Search over pressure for a set lattice parameter c of Ba3ZnP2O (P4/mmm)

At what pressure does the lattice parameter c of Ba3ZnP2O (P4/mmm) reach 10.352 Å, within 0.010 Å? To be settled by MACE-MPA-0 calculations in MACE 0.3.16. The available settings are 0, 1.5, 3 and 4.5 GPa. No runs are possible between or beyond them.

Began at 4.5 GPa and got 10.206 Å.

1.5 GPa next, because the value is too low and pressure usually shortens the lattice parameters. Result: 10.345 Å.

Inside the tolerance, so search finished. Total: two runs.